SiGeN2O (P2_1): setting the density by biaxial strain in the (100) plane

For SiGeN2O (P2_1), we search for the biaxial strain in the (100) plane that gives a density of 3.766 g/cm³, with a tolerance of 0.006 g/cm³. The calculations use PET-OMAD-S in UPET 0.3.1. Runs can only be done at the following settings: -0.75, 0, +0.75 and +1.5 %.

We start at +1.5 % and get 3.652 g/cm³. A value that is too low has to be corrected, and because stretching a crystal usually lowers its density, the correction means going to +0.75 %. That run gives 3.692 g/cm³. The linear estimate from the last two runs is about −0.64 %. At −0.75 %, the nearest available setting, we get 3.767 g/cm³. That is close enough to 3.766 g/cm³, and the search ends after three runs.

The following table gives each run mentioned so far, in the order in which it was made.

| strain (%) | density (g/cm³) |
|---|---|
| 1.5 | 3.652 |
| 0.75 | 3.692 |
| −0.75 | 3.767 |